Which of 15 crystals with the cubic perovskite structure that contain oxygen has a maximum zone-centre phonon frequency without LO shift of 536.52 cm⁻¹, within 8.00 cm⁻¹? We calculated the maximum zone-centre phonon frequency without LO shift with PBE in Quantum ESPRESSO 7.5, one candidate at a time. For each candidate, the bulk modulus is already available from earlier calculations and is given in the table below.

```
candidate  bulk modulus (GPa)
CaTiO3                  176.2
BaTaO3                  179.8
BaZrO3                  150.7
PbZrO3                  155.2
MgTiO3                  183.2
YAlO3                   199.8
SrNbO3                  173.8
YTiO3                   189.7
SrPbO3                  102.9
KTaO3                   187.0
TiGeO3                  180.2
PbTiO3                  171.4
LaAlO3                  193.3
KNbO3                   175.2
SrTaO3                  184.4
```

Earlier results establish a tendency within crystals with the cubic perovskite structure that contain oxygen: those with a higher bulk modulus mostly have a higher maximum zone-centre phonon frequency without LO shift. The candidates were chosen with this in mind.

The first candidate, KNbO3, gives a maximum zone-centre phonon frequency without LO shift of 467.89 cm⁻¹. To raise the result, we selected a crystal with a higher bulk modulus: LaAlO3, at 193.3 GPa. Its calculation yields 640.70 cm⁻¹. Fitting a straight line to the last two points, the target corresponds to a bulk modulus near 182.4 GPa. MgTiO3, at 183.2 GPa, is the nearest candidate left and yields 613.12 cm⁻¹. To lower the result, we selected a crystal with a lower bulk modulus: BaTaO3, at 179.8 GPa. Its calculation yields 532.16 cm⁻¹. As this value matches the target within the tolerance, the search ends with this crystal, after four runs in total.